### Finding the pressure that gives MgZn2O3 (Imm2) the wanted lattice parameter c

Using MACE-MPA-0 in MACE, we look for the pressure at which the lattice parameter c of MgZn2O3 (Imm2) equals 4.565 Å to within 0.010 Å. Keep in mind that calculations are available only at 0, 5, 10, 15 and 20 GPa, so the answer has to be one of these settings.

We start at 20 GPa and obtain 4.302 Å. So far the result is too low. Recall that pressure usually shortens the lattice parameters. Following that, we try 10 GPa next and obtain 4.428 Å. A linear estimate from the last two points puts the target near -0.9 GPa. We take the closest setting, 0 GPa, and obtain 4.600 Å. Since 0 GPa and 10 GPa bracket the target, the next run is at 5 GPa, in between. We obtain 4.527 Å. Between 0 GPa and 5 GPa there is no further setting to try, and neither of them is within the tolerance of the target, which lies between their results. The best we can report is 0 GPa, giving 4.600 Å. If we draw a straight line between the two results, it crosses 4.565 Å near 2.4 GPa.